At which biaxial strain in the (010) plane does the band gap of Ti3GeO8 (Cmmm) reach 1.437 eV, within 0.010 eV? We answer this with PBE calculations in Quantum ESPRESSO. Runs are possible only at -2.4, -1.2, 0, +1.2 and +2.4 %, so the answer is limited to these settings.

The first run, at −1.2 %, gives 1.553 eV. The first value is too high, and one point gives no direction. The run at +1.2 % returns 1.434 eV. This is within the tolerance, so the search stops here. Exactly 1.437 eV would occur at about +1.14 %, interpolated between the runs.